## Finding a desired density among crystals of space group Cmmm

This search covers 15 crystals of space group Cmmm. We seek a density of 4.411 g/cm³ within 0.300 g/cm³. Each candidate is calculated in turn with PBEsol in the unnamed code.

Below, each candidate appears with its known mean atomic mass.

```
candidate	mean atomic mass (u)
OsCl4	66
TiAl2	34
Al3Ni5	47
AlNi	43
Ba	137
CoPt3O6	74
KZnF3	32
TiSi	38
Ta3O7F	61
TiAl	37
NbRu	97
Li2MnBr4	55
AlNi4Bi	78
Ir	192
LaAl2Ag3	86
```

Earlier results for crystals of space group Cmmm show that a higher mean atomic mass mostly goes with a higher density. This guides the choice.

The first candidate is TiAl. Its density comes out at 3.953 g/cm³.

Since the value is too low, we try AlNi. Its mean atomic mass of 43 u is higher. The result is 6.069 g/cm³.

This is too high, so a crystal with a lower mean atomic mass is next: TiSi, with 38 u. It gives 4.463 g/cm³.

This is the crystal sought. In total, three runs were made.